At what biaxial strain in its plane does the band gap of MoO3 (single layer) come to 1.742 eV, within a tolerance of 0.020 eV? This is settled by calculations at the LDA level in Quantum ESPRESSO. All structures had been relaxed beforehand at the PBEsol level. Calculations are, however, available only at 0, +0.75, +1.5 and +3 %, so the answer must be drawn from these settings alone.

At 0 %, the calculation yields 1.627 eV.

At the extreme setting tried first, the value came out too low. This leaves only the settings on one side of it, and of these +0.75 % is the next to be tried, yielding 1.737 eV.

This agrees with the target of 1.742 eV to within the tolerance, and the search ends after two runs.